Our goal here is a minimum direct gap of 6.448 eV for HfO2 (Pca2_1), within 0.010 eV. We vary the biaxial strain in the (001) plane and calculate each setting with HSE06@PBE in GPAW 26.7.0. The structures we start from come out of an earlier relaxation with PBE, not with the method used here. Here the calculations cover -3.6, -2.4, -1.2 and 0 % and no other settings.

We begin with 0 %, which gives 6.482 eV. Starting at an end of the range, we get a value that is too high. That leaves one direction to search in. -1.2 % comes next and gives 6.446 eV. The run at -1.2 % gives 6.446 eV, and that meets the target. An interpolation between the runs gives about -1.13 % for exactly 6.448 eV.